### Screening crystals that contain tellurium for a chosen value of the bulk modulus

To find which of 13 crystals that contain tellurium reaches a bulk modulus of 61.4 GPa within 0.8 GPa, the candidates are calculated one by one with PBEsol in VASP. Earlier calculations give the volume per atom of each candidate, as listed below.

```
candidate,volume per atom (Å³)
LiAgB2Te4 (I-4),23.119
Hg2TeSe (I-42d),31.701
Cd3Hg3TeSe2S3 (P31m),27.763
ZnCd3Te2SeS (Cm),28.581
MgHg2Te2S (Imm2),30.485
LaTe (rock salt),32.608
Mg2Cd4Te5Se (Pmm2),32.878
NbCu3Te4 (I-42m),26.198
Cd4Te3Se (Pmm2),32.631
MgZnHg3Te5 (Imm2),32.947
BeCd2HgTe4 (Pmm2),30.825
Li2AlGaTe4 (I-4),29.451
PdTe (NiAs type),21.035
```

As earlier results for crystals that contain tellurium show, those with a larger volume per atom tend to have a lower bulk modulus, which serves as a guide in choosing candidates.

With Cd3Hg3TeSe2S3 as the first candidate, the result is 52.7 GPa. With the value too low, NbCu3Te4 follows, having a smaller volume per atom of 26.198 Å³. It gives 61.1 GPa. With this result inside the tolerance, the search among crystals ends after two runs.